We look for the pressure that brings the density of AlN (wurtzite) to 3.33 g/cm³, allowing a deviation of 0.01 g/cm³. The runs are MEAM calculations carried out in LAMMPS 22 Jul 2025. Here the available settings are 0, 2.5, 5 and 10 GPa, and results exist for no others.

The search opens with a run at 0 GPa, which gives 3.26 g/cm³. The result up to now is too low. It is known that pressure raises the density, so the setting should be changed in that sense, and we therefore try 5 GPa, obtaining 3.33 g/cm³. This meets the target of 3.33 g/cm³ within the tolerance, which ends the search.